For Zr2TiVS8 (P-3m1), the pressure giving a lattice parameter a of 3.4922 Å (within 0.0030 Å) is determined by r2SCAN+D3(BJ) calculations in GPAW. Only the settings 0, 1, 2 and 4 GPa are accessible to the calculations.

Starting at 0 GPa, the result is 3.5231 Å. The result so far is too high. The search continues on the side indicated by the fact that pressure usually shortens the lattice parameters, with 2 GPa giving 3.4935 Å. This lies within the tolerance, and the search is complete.